The question was which of 9 crystals that contain nitrogen had a maximum zone-centre phonon frequency without LO shift of 571 cm⁻¹, within 10 cm⁻¹. I calculated the maximum zone-centre phonon frequency without LO shift for one candidate at a time with LDA in CP2K. Values of mean nearest-neighbour distance for all candidates were available from earlier calculations, as follows:

<table>
<tr><th>candidate</th><th>mean nearest-neighbour distance (Å)</th></tr>
<tr><td>Si3N4 (I-43d)</td><td>1.7353</td></tr>
<tr><td>ScB2N3 (P6_3/mcm)</td><td>1.5391</td></tr>
<tr><td>Ge3N4 (I-43d)</td><td>1.8246</td></tr>
<tr><td>Al3P2N (Imm2)</td><td>2.0484</td></tr>
<tr><td>Zr2N2O (I4/mmm)</td><td>2.0202</td></tr>
<tr><td>YInN2 (P-4m2)</td><td>2.1878</td></tr>
<tr><td>GaN (P-6m2)</td><td>1.8414</td></tr>
<tr><td>AlGa2As2N (P3m1)</td><td>2.1844</td></tr>
<tr><td>Al2PN (P3m1)</td><td>2.0067</td></tr>
</table>

Among crystals that contain nitrogen, earlier results showed mean nearest-neighbour distance and maximum zone-centre phonon frequency without LO shift mostly moving in opposite directions: a larger mean nearest-neighbour distance usually meant a lower maximum zone-centre phonon frequency without LO shift. This guided the choice.

First I calculated Al3P2N. Its maximum zone-centre phonon frequency without LO shift was 666 cm⁻¹.

The result was above the target, so the next candidate needed a larger mean nearest-neighbour distance. I chose AlGa2As2N (2.1844 Å), which gave 567 cm⁻¹.

Since that was close enough to 571 cm⁻¹, this crystal was the one sought.